The question here is at which biaxial strain in its plane the band gap of ZnPbSe2 (single layer) reaches 1.11 eV, within 0.06 eV. We answer it with GLLB-SC calculations in GPAW. These calculations use structures that were relaxed with a different method, PBE. The list of possible settings is short: 0, +1.5, +3 and +4.5 %. Nothing outside that list can be run.

Starting at 0 %, we get 2.00 eV. Starting at the edge of the available settings gave a value above what we want. Nothing lies past that edge, so the search can only continue inward, with +3 %. That run gives 1.13 eV. That meets the target: at +3 % the value is 1.13 eV, close enough to 1.11 eV. It took two runs in total.